At which pressure does the lattice parameter c of CoRuSi4 (R-3m) reach 39.38 Å, within 0.04 Å? PBEsol calculations in VASP are used to find out. Only 0, 4, 8 and 16 GPa can be used as settings for the runs.

At 8 GPa, the first calculation yields 39.16 Å. The current value is too low. It is known that pressure usually shortens the lattice parameters. Accordingly, 0 GPa comes next and yields 39.58 Å. A straight line through the two latest results crosses the target at roughly 3.8 GPa. With 4 GPa as the nearest available setting, the run gives 39.37 Å. This meets the target within the tolerance, which ends the search.